# Searching bromine-doped crystals for a chosen maximum gap near the Fermi level

We searched 15 bromine-doped crystals for one with a maximum gap near the Fermi level of 1.337 eV, within 0.100 eV, computing the maximum gap near the Fermi level of each candidate in turn with r2SCAN in the unnamed code.

Earlier calculations provide the distance to the site's neighbours for the candidates, as summarised in the table.

\begin{tabular}{lrrr}
\hline
candidate & crystal structure & defect & mean distance to neighbours (Å) \\
\hline
GeO2 & P4\_12\_12 & Br-doped, cell of 24 atoms & 2.659 \\
SiO2 & C2/c & Br-doped, cell of 36 atoms & 2.575 \\
SrTiO3 & cubic perovskite & Br-doped, cell of 40 atoms & 2.332 \\
Cd8Se3S5 & P3m1 & Br-doped, cell of 48 atoms & 2.894 \\
NaSbSe2 & R-3m & Br-doped, cell of 64 atoms & 3.077 \\
Ga2S3 & Cc & Br-doped, cell of 30 atoms & 2.466 \\
Lu2TaNbO8 & P2 & Br-doped, cell of 24 atoms & 2.566 \\
AlN & wurtzite & Br-doped, cell of 72 atoms & 2.453 \\
PbS & rock salt & Br-doped, cell of 32 atoms & 3.161 \\
Zr3HfSe8 & – & Br-doped, sheet, cell of 36 atoms & 2.921 \\
Mg2Cd3Te3Se2 & Cm & Br-doped, cell of 30 atoms & 2.906 \\
ZnHgS2 & P6\_3mc & Br-doped, cell of 32 atoms & 2.831 \\
Ag2HgGeTe3S & Cm & Br-doped, cell of 32 atoms & 2.769 \\
Zn3CdTe2SeS & Cm & Br-doped, cell of 32 atoms & 2.841 \\
GeSnSeS3 & C2/m & Br-doped, cell of 24 atoms & 2.883 \\
\hline
\end{tabular}

For bromine-doped crystals, earlier results show a smaller maximum gap near the Fermi level mostly where the distance to the site's neighbours is larger, so this trend guides the search.

The first candidate is Br-doped Mg2Cd3Te3Se2, whose maximum gap near the Fermi level comes out as 1.488 eV. The value is above the target, and the next candidate therefore has a larger distance to the site's neighbours. For Br-doped Zr3HfSe8, with 2.921 Å, the result is 1.312 eV. The target, 1.337 eV, is thus matched within the tolerance, and the search ends with this crystal after two runs.